Search over biaxial strain in the (10-10) plane for the band gap of SiO2 (P6_222)

The aim was a band gap of 5.254 eV for SiO2 (P6_222), with a tolerance of 0.010 eV, reached by varying the biaxial strain in the (10-10) plane. All runs were done in GPAW 26.7.0 at the PBEsol level. Runs were available for -2.4, -1.2, 0, +1.2 and +2.4 %, and only for these.

The run at 0 % came first and yielded 5.474 eV. Too high so far. The direction could not be told from one run, so a run at +2.4 % was added, which gave 5.259 eV. Since this met the target within the tolerance, the search was complete after two runs.